The formation energy of crystals that contain titanium: selecting a candidate with a desired value

The search covers 11 crystals that contain titanium, of which one with a formation energy of −2.03 eV/atom, to within 0.10 eV/atom, is required. Each candidate is calculated individually with PBEsol in Quantum ESPRESSO 7.5. The following table lists the candidates together with their known mean atomic mass.

```
candidate,mean atomic mass (u)
TiRh (CsCl type),75.4
BaTiNi2Sb2 (R3m),91.0
HfTiRu2N2 (Pm),76.1
TiCo2BiO6 (R3),47.1
TiW3 (Cmmm),149.8
Zr3TiO8 (I-42m),37.5
Zr2HfTiO8 (Amm2),44.7
TiTa2Al8W (Imm2),67.5
Ti3CoSi8 (Pm-3m),35.6
ZrTi2NbSi6Ge2 (C2),49.5
TiSi2O6 (I4/mmm),22.2
```

Previous results for crystals that contain titanium indicate that the formation energy is mostly higher where the mean atomic mass is higher. This relation informs the selection. Ti3CoSi8 is calculated first and gives −0.19 eV/atom. This result is too high, so a crystal with a lower mean atomic mass is taken next: TiSi2O6, with a mean atomic mass of 22.2 u. It gives −2.09 eV/atom. This crystal is therefore the one sought, and the search ends.